This search covers 11 crystals of space group P-6m2 that contain iodine and looks for a density of states near the Fermi level of 0.889 states/eV per atom within 0.030 states/eV per atom, using rev-vdW-DF2 as implemented in VASP for one candidate after another.

Before starting, it helps to have the volume per atom of each candidate at hand. These values come from earlier calculations:

```
candidate,volume per atom (Å³)
NbPI,25.159
In2SbI,38.951
ScInSbI,31.335
Ga2BiI,33.946
Al2PI,27.031
NbIN,19.716
MoSbI,24.189
ZnPbBiI,34.912
WSbI,24.103
Al2SbI,33.237
VAsI,26.488
```

For crystals of space group P-6m2 that contain iodine, earlier results show a density of states near the Fermi level that is mostly lower where the volume per atom is larger. We let this guide which candidate to try. For MoSbI, the first candidate, the density of states near the Fermi level is 1.086 states/eV per atom. To bring the value down we choose a larger volume per atom: Al2PI has 27.031 Å³ and gives 0.370 states/eV per atom. A linear estimate from the last two results points to a volume per atom of about 24.971 Å³. The closest remaining candidate is NbPI, at 25.159 Å³. It gives 0.913 states/eV per atom. That is close enough to 0.889 states/eV per atom, and this crystal is the one we were after.